# Screening crystals that contain tantalum by minimum direct gap

Here the goal is a minimum direct gap of 3.689 eV, to within 0.100 eV, among 10 crystals that contain tantalum. I did the calculations one by one with G0W0@LDA in ABINIT. I took the crystal structures from an earlier relaxation with PBE and did not relax them again. These are the candidates and their mean atomic mass, which I already had.

```
candidate                  mean atomic mass (u)
NaTaO3 (cubic perovskite)                  50.4
LiTaO3 (cubic perovskite)                  47.2
TaAlO4 (Cmmm)                              45.3
TaAgO3 (cubic perovskite)                  67.4
TaFeSb (half-Heusler)                     119.5
TaMnAlRh (F-43m)                           91.4
KTaO3 (Amm2)                               53.6
ScTaO4 (P-4m2)                             48.3
YTaO4 (P-4m2)                              55.6
RbTaO3 (Amm2)                              62.9
```

Among crystals that contain tantalum, a higher mean atomic mass has mostly gone with a smaller minimum direct gap in earlier results. I relied on that when picking candidates.

1. First I calculated TaFeSb and got 1.262 eV.
2. That is too low. The next candidate has a lower mean atomic mass. It is TaMnAlRh, at 91.4 u, and it gives 0.363 eV.
3. That result for TaMnAlRh goes against the trend, so the mean atomic mass alone doesn't decide it. I continued from this point. To bring the value up, TaAlO4 is chosen for its lower mean atomic mass (45.3 u). Result: 3.680 eV.

That matches 3.689 eV, so this is the crystal I was after, found in three runs.